Using Quantum ESPRESSO 7.5 with PBEsol, we vary the biaxial strain in the (001) plane for Na3AgO (Pm-3m) until its density comes to 3.359 g/cm³, within 0.006 g/cm³. Runs are possible only at -2.4, -1.6, -0.8 and 0 %, so the answer is limited to these settings.

The first run, at 0 %, gives 3.283 g/cm³. The value so far is too low. Since stretching a crystal usually lowers its density, the next run moves to -1.6 %. It gives 3.361 g/cm³. The result is close enough to 3.359 g/cm³, and no further runs are needed. The runs suggest that exactly 3.359 g/cm³ corresponds to about -1.559 %.